Determination of the biaxial strain in the (0001) plane that yields a prescribed density in NbN (WC type)

A sequence of runs with PBEsol in VASP is carried out to identify the biaxial strain in the (0001) plane at which the density of NbN (WC type) equals 8.065 g/cm³ within 0.020 g/cm³. The settings considered here are restricted to -1, 0, +1 and +2 %.

The first run, at 0 %, yields 8.342 g/cm³. It is known that stretching a crystal usually lowers its density. With the current value too high, the calculation was therefore repeated at +2 %, which yielded 8.073 g/cm³. This lies within the tolerance, and the search was concluded after two runs.